Calculations with HSE06 in the unnamed plane-wave code were run on one candidate at a time to find which of 15 crystals that contain tin had a bulk modulus of 157.0 GPa, within 6.0 GPa.

For each candidate, formation energy was available from earlier calculations and is shown here.

| candidate | structure | formation energy (eV/atom) |
|---|---|---|
| Co2IrSn3 | Cmmm | −0.02 |
| V6SnPb | Pm-3 | 0.00 |
| AuSn | NiAs type | −0.14 |
| Ti6AlSnC2 | Fm-3m | −0.68 |
| MgSn3C4N8 | R-3m | 0.11 |
| InCuSn | half-Heusler | −0.02 |
| NiCuPdSn | Pmmm | −0.32 |
| V6GeSn | Pm-3 | −0.27 |
| Pt7Sn | Fm-3m | −0.26 |
| Zn2SiSnO6 | R3 | −1.85 |
| NiAu2Sn | P4/mmm | 0.00 |
| NiPt2Sn | P4/mmm | −0.46 |
| Si3Ge2SnN8 | Pm | −0.48 |
| CuAu2Sn3 | R-3c | −0.09 |
| Ge5SnN8 | Pm | 0.02 |

The choice was guided by earlier results for crystals that contain tin: in most of them, a higher formation energy came with a lower bulk modulus. For the first candidate, Si3Ge2SnN8, the calculated bulk modulus was 201.7 GPa. The value was too high. The search moved to a higher formation energy with CuAu2Sn3 (−0.09 eV/atom), which gave 82.3 GPa. A straight line through the last two results gave about −0.33 eV/atom for the formation energy at the target. The candidate left closest to this was NiCuPdSn, at −0.32 eV/atom, and it gave 152.3 GPa. This crystal met the tolerance, and the search ended with it. In total, three runs were made.